## Setting the mean nearest-neighbour distance of BN (Fmm2) by varying the shear strain between [001] and [100]

The shear strain between [001] and [100] at which the mean nearest-neighbour distance of BN (Fmm2) reaches 1.420 Å, within 0.001 Å, is sought by calculations with r2SCAN+rVV10 in VASP. No settings other than 0, +2.25, +4.5 and +6.75 % were considered in the runs.

At 0 %, the first run yields 1.444 Å. The first run was made at the extreme setting and gave a value that is too high, so only settings on one side remain. The next run, at +4.5 %, gives 1.428 Å. A straight line through the last two runs reaches the target at about +6.8 %. The nearest available setting, +6.75 %, gives 1.420 Å. This result lies within the tolerance, so no further runs are made.